The task is to find the biaxial strain in the (0001) plane that brings the mean nearest-neighbour distance of Ga6AsN5 (P31m) to 2.017 Å. A deviation of up to 0.001 Å is accepted. We use SevenNet-0 in SevenNet. Only the settings -0.8, 0, +0.8 and +1.6 % are available for runs.

The search begins at 0 %, with a result of 2.021 Å.

The value so far is too high. It is known that stretching a crystal usually moves its atoms apart. The next run therefore used -0.8 % and gave 2.015 Å. The search ends without a match. The settings -0.8 % and 0 % are neighbours, and the target of 2.017 Å lies between their results. Neither result is within the tolerance. The closest is -0.8 %, with 2.015 Å. A straight line between the two results reaches the target at about -0.53 %.